### A search over crystals with the half-Heusler structure for a chosen bulk modulus

In this exercise we look among 10 crystals with the half-Heusler structure for one with a bulk modulus of 86 GPa, within 6 GPa. The bulk modulus is calculated for one candidate at a time with PBEsol in VASP 6.6.1.

From earlier calculations we know the mean nearest-neighbour distance of each candidate, and these values are collected in the table that follows.

```
candidate,mean nearest-neighbour distance (Å)
NbRuBi,2.70
ZrNF,2.23
ZnGaAu,2.61
YPtBi,2.88
VFeP,2.29
GdNiBi,2.78
HfNF,2.21
VFeBi,2.54
MgAgBi,2.87
MgAuSn,2.78
```

We can guide the search with a trend seen in earlier results for crystals with the half-Heusler structure: where the mean nearest-neighbour distance is larger, the bulk modulus is mostly lower.

As a first candidate we take HfNF, which gives 231 GPa. Too high. A crystal with a larger mean nearest-neighbour distance should bring us closer, so we try GdNiBi with 2.78 Å, which gives 88 GPa. This matches the target of 86 GPa, so the search stops after two runs.